At which strain along [0001] under uniaxial stress does the volume per atom of ZrSi3GeSnN8 (R3m) come to 10.24 Å³, within 0.01 Å³? This was determined from r2SCAN calculations in VASP 6.6.1. The available settings are limited to -1.2, 0, +1.2 and +2.4 %.

A first calculation was made at +1.2 %, giving 10.38 Å³. The value so far is too high. Since stretching a crystal usually gives it more volume, the next run uses 0 %, which gives 10.30 Å³. From a straight line through the two most recent results, the target should be met near -0.9 %. The run was made at -1.2 %, the nearest possible setting, giving 10.23 Å³. That lies within the tolerance, and no further runs were needed.